## Locating a desired longitudinal speed of sound among crystals of two elements

Calculations with MACE-MPA-0 in MACE 0.3.16, performed for one candidate at a time, were used to find which of 14 crystals of two elements has a longitudinal speed of sound of 3.08 km/s, within 0.10 km/s.

Known values of the mean atomic mass for all candidates are given in the following table.

| candidate | mean atomic mass (u) |
|---|---|
| AgMo3 (Pm-3n) | 98.9 |
| Ge7Sn5 (C2) | 91.8 |
| Al3Ni (Cu3Au type) | 34.9 |
| CoPt (C2/m) | 127.0 |
| La3Lu (Imm2) | 147.9 |
| CoW7 (Cmmm) | 168.2 |
| FeNi2 (Cmcm) | 57.7 |
| FeCo7 (Cmm2) | 58.5 |
| Co2Cu (CdI2 type) | 60.5 |
| TaTe4 (P4/mcc) | 138.3 |
| AlN (NiAs type) | 20.5 |
| Fe5Ni (Cmmm) | 56.3 |
| NaF (rock salt) | 21.0 |
| FeRh (CsCl type) | 79.4 |

In earlier results for crystals of two elements, those with a higher mean atomic mass were mostly found to have a lower longitudinal speed of sound, and the candidates were selected accordingly. Starting with La3Lu, we obtain a longitudinal speed of sound of 2.62 km/s. Being too low, the value calls for a lower mean atomic mass. For TaTe4, with 138.3 u, the result is 3.04 km/s. This crystal is therefore the one sought, and the search ended after two runs.